### Matching a wanted mean nearest-neighbour distance within crystals that contain ruthenium

We are looking among 16 crystals that contain ruthenium for one with a mean nearest-neighbour distance of 2.738 Å, give or take 0.030 Å. Each candidate is calculated separately with PET-OMat-S in UPET 0.3.1. Here is the mean atomic mass of every candidate, which we know beforehand.

| candidate | mean atomic mass (u) |
|---|---|
| Nb3Ru3Si2GeSn (Pm) | 83 |
| LaMnRuSi2 (I-4m2) | 70 |
| CuAg2Ru (P3m1) | 95 |
| Ta3Ru (Cmcm) | 161 |
| Ti2FeRuO6 (R3) | 35 |
| TiAlRu6 (Pmm2) | 85 |
| Ni6PtRu (Pmm2) | 81 |
| Ti2NiRuSi2 (P2_1/m) | 52 |
| LaRuBi2O6 (R3) | 75 |
| TiRu2MoN4 (P3m1) | 50 |
| LiGa2Ru (Heusler) | 62 |
| IrRuW2O10 (Cm) | 59 |
| RuMo5N6 (P-3m1) | 55 |
| NbRuN (P4/nmm) | 69 |
| Ta3AlRu8 (R3m) | 115 |
| RhRu3 (Pmm2) | 102 |

Earlier results for crystals that contain ruthenium show that those with a higher mean atomic mass mostly have a larger mean nearest-neighbour distance. We use this to choose the next candidate. Starting with LiGa2Ru, we get 2.628 Å. That is too low, so the next pick has a higher mean atomic mass: LaRuBi2O6, at 75 u. It gives 2.170 Å. LaRuBi2O6 went the wrong way despite its mean atomic mass. So mean atomic mass alone does not decide it, and the search goes on. Since that is too low, we choose Ta3AlRu8, with a higher mean atomic mass of 115 u, and obtain 2.674 Å. Since that is too low, we choose Ta3Ru, with a higher mean atomic mass of 161 u, and obtain 2.723 Å. So this crystal is the one we were looking for.